This search looks among 10 crystals of space group P3m1 for one whose Fermi velocity equals 2.577 ×10⁵ m/s, within 0.300 ×10⁵ m/s. Candidates are calculated one after the other with SCAN in VASP. The calculations start from structures that were relaxed earlier with r2SCAN. The mean atomic mass of each candidate is already known and is listed below.

```
candidate  mean atomic mass (u)
InAg2Au                  131.88
HfMoCN                    75.11
Ag2PdSn                  110.22
TaNbCN                    74.97
InAuSb2                  138.83
Ag2AuSn                  132.85
TiMoN2                    42.96
In2CO                     64.41
CuAg2Sn                   99.50
InBSb2                    92.29
```

In earlier results for crystals of space group P3m1, the Fermi velocity mostly rises with the mean atomic mass, so that a higher mean atomic mass goes with a higher Fermi velocity. The candidates are chosen accordingly. For the first candidate, HfMoCN, the calculation gives 3.526 ×10⁵ m/s. Since the value is too high, a candidate with a lower mean atomic mass is chosen next. This is In2CO, whose mean atomic mass is 64.41 u, and its result is 4.404 ×10⁵ m/s. Contrary to the rule of thumb, In2CO lies further from the target than the previous candidate. This shows that the mean atomic mass is not the only factor, and the search goes on. Because the value is too high, the search turns to TiMoN2, which has a lower mean atomic mass (42.96 u). The calculation gives 2.496 ×10⁵ m/s. The search is complete after three runs, because this crystal matches the target within the tolerance.